## Tuning the volume per atom of CaO (rock salt) by pressure

The question is at which pressure the volume per atom of CaO (rock salt) comes to 13.1 Å³ to within 0.1 Å³. It is answered by calculations with TPSS in VASP. The protocol allows calculations at 0, 3, 6 and 9 GPa and at no intermediate or further settings.

At 0 GPa the first result is 14.0 Å³. The current result is too high. It is known that pressure lowers the volume per atom, so the search moves to 3 GPa, where the value is 13.6 Å³.

The last two runs, joined by a straight line, place the target at about 6.7 GPa. At 6 GPa, the nearest setting available, the result is 13.3 Å³. Drawing a straight line through the two latest results puts the target near 8.0 GPa, so the next run is at 9 GPa. It gives 13.1 Å³. This meets the target of 13.1 Å³ within the tolerance, and the search stops here.